# Finding the pressure that gives NaBr (rock salt) a target minimum direct gap

Search for NaBr (rock salt): at what pressure is the minimum direct gap equal to 4.580 eV, within 0.030 eV? Each run is a PBEsol calculation in Quantum ESPRESSO. Runs are available only at 0, 2, 4 and 6 GPa.

The first run is at 0 GPa. It gives 4.055 eV.

First run: extreme setting, value too low. Remaining settings lie on one side. Run at 4 GPa gives 4.483 eV.

The value moved the right way, not far enough. Going on to 6 GPa gives 4.657 eV.

No available setting hits 4.580 eV. Between 4 GPa and 6 GPa the result crosses the target, but both ends fall outside the tolerance. Nearest: 6 GPa, 4.657 eV. Straight-line estimate: about 5.1 GPa.

For reference, the table repeats all runs in the order they were carried out.

| pressure (GPa) | minimum direct gap (eV) |
|---|---|
| 0 | 4.055 |
| 4 | 4.483 |
| 6 | 4.657 |